Finding the thickness of a film with (110) faces that gives Ti2Cd (I4/mmm) a target work function

This search looks for the thickness of a film with (110) faces at which Ti2Cd (I4/mmm) reaches a work function of 3.755 eV, within 0.010 eV. I ran the calculations with PBE in Quantum ESPRESSO. The available settings are limited to 4.1, 6.1, 8.1 and 10.1 Å, and I have no runs at any other value.

Starting point: 4.1 Å, result 3.588 eV. I started at the end of the available range and got a value that was too low. That leaves only the settings on one side, and I continued with 6.1 Å, which gave 3.758 eV. The result lies within the tolerance of the target, so no further runs are needed.